The question is at which biaxial strain in the plane normal to [001] the shortest interatomic distance of Zn (diamond) reaches 2.45 Å, within 0.01 Å. Calculations with PBE in the unnamed code answer it. The set of accessible settings is limited to -1.64, 0, +2.28 and +4.21 %.

The first setting is +2.28 %. It yields 2.49 Å. This value is too high. One run does not show which way to go. A second run is therefore made at 0 %. It gives 2.52 Å. The last two results define a straight line. It meets the target near +5.3 %. The next run is at +4.21 %, the nearest available setting, and gives 2.45 Å. This matches the target of 2.45 Å closely enough. The search ends.

Every run described above appears in the next table. The order matches the order of the calculations.

| strain (%) | shortest distance (Å) |
|---|---|
| 2.28 | 2.49 |
| 0 | 2.52 |
| 4.21 | 2.45 |